Reaching a target density in AuPd (R-3m) by adjusting the biaxial strain in the (0001) plane

The question is at which biaxial strain in the (0001) plane the density of AuPd (R-3m) reaches 15.390 g/cm³, within 0.010 g/cm³. Calculations with PET-MAD-S 1.6 in UPET are used to answer it. Calculations are available only at -1, -0.5, 0, +0.5 and +1 %.

The first setting tried is 0 %. It gives 15.455 g/cm³. So far the value is too high. The relevant fact is that stretching a crystal usually lowers its density. Accordingly, +0.5 % is tried next. Its result is 15.384 g/cm³. This lies within the tolerance of the target, and the search ends.